This section determines the biaxial strain in its plane for which WMoTe4 (single layer) attains a minimum direct gap of 1.12 eV, to within 0.01 eV, using PBE calculations in GPAW with local orbitals. Only the settings -2.4, -1.2, 0, +1.2 and +2.4 % are available for the runs.

The first calculation, at 0 %, gives 1.03 eV.

Because the result is too low and a single run cannot reveal the direction to take, a further calculation follows at −1.2 %. It gives 1.12 eV.

With this result the target of 1.12 eV is met within the tolerance, and the search ends.